### Screening crystals that contain tellurium for a prescribed band gap

Calculations with HSE06 in VASP 6.6.1 are used to search 10 crystals that contain tellurium for one with a band gap of 0.62 eV, within 0.10 eV. Only one candidate is calculated at a time. The crystal structures had been relaxed with PBEsol before these calculations were made.

The following table gives the known mean atomic mass of every candidate.

| candidate | mean atomic mass (u) |
|---|---|
| Ge2Sb2Te4Se (Cm) | 109 |
| ZnCdTe2 (Cm) | 108 |
| Mg4Te2SeS (P-42m) | 58 |
| Cd2Cu3AgGe2Te8 (C2) | 106 |
| RbAuTe (Pmma) | 137 |
| Pb4TeSe3 (Pm-3m) | 149 |
| Mg2Cd3TeS4 (I-4m2) | 64 |
| Zn2Cd2Te2SeS (Amm2) | 90 |
| Li2AlGaTeSe3 (P1) | 59 |
| ZrSnTeSeS2 (Cc) | 80 |

For crystals that contain tellurium, earlier results indicate that the band gap is mostly smaller where the mean atomic mass is higher. This trend is used in choosing the next candidate.

The first candidate chosen is RbAuTe. Its band gap is calculated as 1.52 eV. This is too high, so a crystal with a higher mean atomic mass is taken next: Pb4TeSe3, whose mean atomic mass is 149 u. It gives 0.62 eV. The crystal sought has thus been found, after two runs.